At which strain along [001] under uniaxial stress does the maximum zone-centre phonon frequency without LO shift of BeGeP2 (I-42d) reach 594 cm⁻¹, within 1 cm⁻¹? Calculations with PET-OMat-S in UPET answer this. The calculations can be done at -3, -1.5, 0, +1.5 and +3 % only.

We start at -3 %. The result is 606 cm⁻¹. The search started from an extreme setting. That run gave a value that was too high. All remaining settings therefore lie on one side. The next choice was -1.5 %, which gave 603 cm⁻¹. Drawing a straight line through the last two results gives about +3.0 %. The run at +3 %, the nearest setting, yields 584 cm⁻¹.

By a linear estimate from the last two runs, the target lies near +0.6 %. The closest setting is 0 %. Its result is 600 cm⁻¹. The last two runs suggest, on a straight line, about +1.1 %. So the next run is at +1.5 %, the nearest setting. It gives 594 cm⁻¹. The target of 594 cm⁻¹ is reached at +1.5 %, with 594 cm⁻¹.